This search looks for a crystal among 10 crystals of space group P3m1 whose minimum direct gap comes to 1.6 eV, to within 0.1 eV. Each is calculated in turn with TM in VASP 6.6.1. Volume per atom of the candidates, from earlier calculations:

| candidate | volume per atom (Å³) |
|---|---|
| ScAl5N6 | 11.03 |
| SiGe3 | 21.54 |
| GaSiCN | 10.74 |
| TiSi2C3 | 11.16 |
| ScIn5N6 | 15.43 |
| InSiCN | 12.52 |
| Cd5HgTe4Se2 | 32.43 |
| ScGa5N6 | 12.00 |
| AlSiCN | 10.34 |
| BeCd5Te4Se2 | 30.24 |

Earlier results on crystals of space group P3m1 show a trend: where volume per atom is larger, minimum direct gap is mostly smaller. Candidates are chosen with this in mind. Starting with BeCd5Te4Se2, the minimum direct gap comes out as 0.5 eV. This lies below the target. A crystal with a smaller volume per atom is tried next: SiGe3, at 21.54 Å³. The result is 0.2 eV. SiGe3 breaks the rule of thumb. Other factors besides volume per atom matter here. Result too low. Next candidate InSiCN, volume per atom 12.52 Å³, smaller than before. Result 1.6 eV. That matches the target of 1.6 eV, so this crystal is the answer. Search closed after three runs.